Which of 8 crystals that contain hafnium has a bulk modulus of 153.77 GPa, within 6.00 GPa? To find out, we calculate the bulk modulus of one candidate after another with SevenNet-l3i5+D3(BJ) in SevenNet.

For each candidate, the formation energy is already known from previous calculations. The values are:

```
candidate,formation energy (eV/atom)
HfTi3Se8 (P1),-1.01
Hf2GeSnO8 (Immm),-2.63
Ca4Hf3SnO12 (P-1),-3.22
ZrHf3O8 (P1),-3.57
MgHfTiO5 (C2/m),-3.18
ZrHfI4Cl4 (P2),-1.57
HfTiCl8 (P2),-1.81
RbHf2AlS4O2 (Cmmm),-1.86
```

Among crystals that contain hafnium, a higher formation energy has mostly gone together with a lower bulk modulus in earlier results. The search uses this as a guide.

The first candidate is ZrHf3O8, and its bulk modulus comes out as 175.29 GPa. That is above the target, so we choose Ca4Hf3SnO12, whose formation energy of −3.22 eV/atom is higher. It gives 160.24 GPa. A straight line through the last two results places the target at a formation energy of about −3.07 eV/atom. The closest remaining candidate is MgHfTiO5 (−3.18 eV/atom), which gives 155.87 GPa. This crystal is the one sought, and the search ends with three runs in total.